## Finding the biaxial strain in the (0001) plane that gives NbMo3Se4S4 (P3m1) the wanted volume per atom

The question here is at which biaxial strain in the (0001) plane the volume per atom of NbMo3Se4S4 (P3m1) reaches 19.21 Å³, within 0.07 Å³. We answer it with PBE+D3(BJ) calculations in GPAW 26.7.0. The available settings are 0, +1.5, +3 and +4.5 %, and no others can be run.

Our first run is at 0 %, with a result of 18.74 Å³. Running +3 % next gives 19.67 Å³. The choice of side comes from the fact that stretching a crystal usually gives it more volume, and the value before it was too low. A linear estimate based on the last two runs lands at about +1.5 %. The run at the nearest setting, +1.5 %, gives 19.20 Å³. With that, the result is inside the tolerance and no further runs are needed.